Here there are 11 crystals that contain titanium, and the goal is the one whose density of states near the Fermi level comes to 0.584 states/eV per atom, within 0.040 states/eV per atom. Each candidate is calculated separately with PBE, using VASP. From earlier calculations we already know the volume per atom of each candidate, which is listed here:

| candidate | structure | volume per atom (Å³) |
|---|---|---|
| Ti2Ag | P6_3/mmc | 17.600 |
| ZrTi2C3 | P-3m1 | 11.158 |
| Hf2Ti2CN | Pm | 14.400 |
| Hf2TiTaSi4 | Pmm2 | 16.485 |
| TiMoSi2Ge2 | C2 | 14.819 |
| LaTiPt2 | Heusler | 20.599 |
| CsTi2P2 | I4/mmm | 26.776 |
| TiAl2Ag | R3m | 16.803 |
| TiTaPb2O6 | P4/mmm | 13.161 |
| CaLa2Ti | P-3m1 | 32.508 |
| ZrTiTa2Si4 | Pmm2 | 16.204 |

We lean on earlier results for crystals that contain titanium here, which show that those with a larger volume per atom mostly also have a higher density of states near the Fermi level.

First up is Ti2Ag, which gives 1.320 states/eV per atom. The value lies above the target. A crystal with a smaller volume per atom should help, so ZrTi2C3 (11.158 Å³) is next, giving 0.153 states/eV per atom. Drawing a straight line through the last two points, the target should sit near a volume per atom of 13.537 Å³. The closest remaining candidate is TiTaPb2O6, at 13.161 Å³, which gives 0.312 states/eV per atom. A straight line through the last two results puts the target at a volume per atom of about 16.588 Å³. Among the candidates left, Hf2TiTaSi4 comes nearest with 16.485 Å³, and it gives 0.574 states/eV per atom. That settles it: this crystal is the one we were looking for.